Finding a target transverse speed of sound among crystals of the CsCl type

Which of 13 crystals of the CsCl type has a transverse speed of sound of 1.972 km/s, within 0.050 km/s? The transverse speed of sound is calculated with SevenNet-0 in SevenNet 0.13.0, one candidate at a time.

The mean atomic mass of each candidate is already known. The table lists it.

```
candidate,mean atomic mass (u)
AlFe,41
ScAg,76
NiGe,66
LaZn,102
YIr,141
ScCu,54
NbMo,94
LiGd,82
LuIr,184
ZrRu,96
HfRu,140
TiRu,74
AlRh,65
```

Among crystals of the CsCl type, earlier results link a higher mean atomic mass to a lower transverse speed of sound in most cases. This guides the search.

1. The search begins with AlFe, which gives a transverse speed of sound of 3.951 km/s.
2. Since the result is too high, YIr comes next. Its mean atomic mass of 141 u is higher. The calculation gives 1.615 km/s.
3. From the last two results, a linear estimate gives a mean atomic mass of about 126 u. Among the remaining crystals, HfRu is nearest, at 140 u. The calculation gives 1.419 km/s.
4. This result goes the wrong way. By the rule of thumb, HfRu should have come closer. Clearly the mean atomic mass is not the only factor. The search continues. Since the result is too low, LaZn comes next. Its mean atomic mass of 102 u is lower. The calculation gives 1.454 km/s.
5. Too low. The next candidate should have a lower mean atomic mass. ScAg, at 76 u, gives 1.467 km/s.
6. This lies below the target. We therefore try ScCu, whose mean atomic mass is lower, at 54 u. Its result is 1.993 km/s.

The crystal matches the target within the tolerance. The search ends.